### Setting the volume per atom of Sc2AlBiO6 (R3) by adjusting the strain along [0001] under uniaxial stress

This search targets a volume per atom of 12.04 Å³ (within 0.01 Å³) for Sc2AlBiO6 (R3) by varying the strain along [0001] under uniaxial stress. All runs use SevenNet-0 in SevenNet. Only the settings -2, -1, 0, +1 and +2 % could be computed, so the answer has to be chosen from among them.

My first run, at 0 %, gives 12.14 Å³. At this point my result was too high. It is known that stretching a crystal usually gives it more volume, so the next setting I chose was −1 %, and it yielded 12.09 Å³. A linear estimate from the last two points gives about −2.0 %. I therefore run at −2 %, the nearest available setting, and get 12.03 Å³. This matches the target of 12.04 Å³ within the tolerance, so I stopped the search after three runs.

For completeness, I list every run in the sequence in which it was carried out.

```
strain (%)  volume per atom (Å³)
0                          12.14
−1                         12.09
−2                         12.03
```